Problem: find the biaxial strain in the (001) plane for which the density of TaCo3Ru3W (P4mm) equals 13.272 g/cm³ within a tolerance of 0.020 g/cm³. Calculations use r2SCAN in GPAW 26.7.0. Consider only -1.5, -0.75, 0, +0.75 and +1.5 %, since runs at any other setting are not possible here.

A first calculation at 0 % gives 13.463 g/cm³. With the value too high, the next setting is chosen on the side indicated by the fact that stretching a crystal usually lowers its density. This is +0.75 %, and the result is 13.371 g/cm³. Drawing a straight line through the last two results puts the target near +1.56 %. The closest setting available is +1.5 %. It gives 13.283 g/cm³. The tolerance is satisfied, and the search is complete.